### Controlling the density of FeCoB (Pbcm) with the strain along [001] under uniaxial stress: a worked exercise

Exercise: find the strain along [001] under uniaxial stress for which the density of FeCoB (Pbcm) equals 7.960 g/cm³ to within 0.005 g/cm³. We use MACE-MPA-0, as implemented in MACE. Only the settings -0.75, 0, +0.75 and +1.5 % are available for the calculations.

We begin at 0 %. The result is 7.926 g/cm³.

We have a value that is too low. It is known that stretching a crystal usually lowers its density. That points the search toward -0.75 %. With -0.75 % we obtain 7.957 g/cm³. The result agrees with the target 7.960 g/cm³ within the tolerance. We stop after two runs.